This example shows how to search 10 crystals of space group Pnma for a band gap of 2.4 eV, to within 0.2 eV, by calculating the band gap of one candidate at a time with PBE in Quantum ESPRESSO 7.5.

Before we begin, it helps to look at the formation energy of each candidate, known from earlier calculations.

| candidate | formation energy (eV/atom) |
|---|---|
| CaSeO3 | −1.880 |
| PdWSi | −0.193 |
| NbReP | −0.552 |
| PdSi | −0.525 |
| CsPbI3 | −1.185 |
| InBiO3 | −1.347 |
| Bi2Se3 | −0.360 |
| LiNbGeO5 | −2.224 |
| Al2SiO5 | −2.910 |
| SrZrO3 | −3.266 |

For crystals of space group Pnma, earlier results suggest that the band gap is mostly smaller where the formation energy is higher. This is our guide in choosing the next candidate.

First, Bi2Se3: the calculation gives 0.9 eV. That is too low, so we pick a crystal with a lower formation energy: CsPbI3, whose formation energy is −1.185 eV/atom. It gives 2.5 eV. This is within the tolerance, so this crystal is the one we were looking for.